Which of the crystals of space group P3m1 that contain nitrogen has the wanted elastic constant C44?

The question here is which of 13 crystals of space group P3m1 that contain nitrogen reaches an elastic constant C44 of 136.9 GPa, give or take 5.0 GPa. We calculated the elastic constant C44 one candidate at a time, using SevenNet-0 in SevenNet 0.13.0. The table below lists the formation energy of each candidate, taken from earlier calculations.

```
candidate,formation energy (eV/atom)
YScInN3,-1.116
Hf2TiCN2,-1.542
Ta2WCN2,-0.476
Al2In2Sb2PN,-0.087
YScAlN3,-1.501
YAlInN3,-0.754
NbW2CN2,-0.261
TaNbN2,-0.792
TiWN,-0.920
ZrHfTiN3,-1.750
Sc3Al2InN6,-1.241
ZrTiMoN3,-1.204
MgCdNF,-0.960
```

Among crystals of space group P3m1 that contain nitrogen, earlier results show that a lower elastic constant C44 is mostly found where the formation energy is higher. This guided our choice. First we calculated NbW2CN2: 50.8 GPa. Since this is too low, the next candidate should have a lower formation energy. We chose Sc3Al2InN6 (-1.241 eV/atom) and got 53.4 GPa. This is too low, so next we tried a crystal with a lower formation energy: ZrHfTiN3, whose formation energy is -1.750 eV/atom. It gives 146.3 GPa. The linear estimate from the last two results is a formation energy of about -1.698 eV/atom. We chose Hf2TiCN2, the nearest of those left at -1.542 eV/atom, and got 138.5 GPa. That does it. Hf2TiCN2 comes out at 138.5 GPa, and we reached the target of 136.9 GPa in four runs.